The strain along [0001] under uniaxial stress required for a target volume per atom of Ca2TeSe (R3m)

For Ca2TeSe (R3m), the strain along [0001] under uniaxial stress is sought at which the volume per atom comes to 39.399 Å³ within 0.010 Å³. The runs use PET-MAD-S 1.6 in UPET 0.3.1. Calculations are available only at the following settings: -1.5, -0.75, 0, +0.75 and +1.5 %.

The first run, at 0 %, gives 39.552 Å³. Because stretching a crystal usually gives it more volume and the value so far is too high, -1.5 % is the setting to try next. It gives 39.399 Å³. With this value inside the tolerance, the search is complete after two runs.